Target: a mean nearest-neighbour distance of 1.5919 Å for SiC5 (P3m1), within 0.0006 Å. The setting varied is biaxial strain in the (0001) plane, and the mean nearest-neighbour distance is calculated with r2SCAN using GPAW. Runs are available only at -1.5, -0.75, 0, +0.75 and +1.5 %.

Starting at 0 % yields 1.5878 Å. Current result: too low. It is known that stretching a crystal usually moves its atoms apart. That points to +1.5 %, which gives 1.5935 Å. On a linear estimate the target lies at about +1.08 %. Running at the nearest available setting, +0.75 %, yields 1.5906 Å. Result of the search: no setting found. The target, 1.5919 Å, falls between the values for the neighbouring settings +0.75 % and +1.5 %, and neither is close enough. +0.75 % is nearer, at 1.5906 Å. Interpolating linearly, the target would be reached at about +1.09 %.